Question: at which thickness of a film with (001) faces does the mean nearest-neighbour distance of RhRu (C2/m) reach 2.640 Å, within 0.004 Å? We answer this with PBE calculations in GPAW. The list of possible settings is fixed: 4.6, 9.2, 13.8 and 18.5 Å. Runs at other settings are not possible.

Run 1 is at 18.5 Å and gives 2.647 Å. The opening run used one end of the settings. Its value is above what we want. Only the settings on one side can help now. With 13.8 Å, the result is 2.637 Å. This value is close enough to the target of 2.640 Å. The search took two runs.